PBEsol calculations in GPAW 26.7.0 are used to find the biaxial strain in the (11-20) plane at which the mean nearest-neighbour distance of TiSn3S8 (R-3m) equals 2.491 Å to within 0.001 Å. Runs are available at -2, -1, 0, +1 and +2 % and at no other settings.

We begin at 0 % and obtain 2.497 Å. The value obtained so far is too high. Since stretching a crystal usually moves its atoms apart, the next run uses -1 %, which gives 2.490 Å. The result is close enough to the target of 2.491 Å, and no further runs are needed.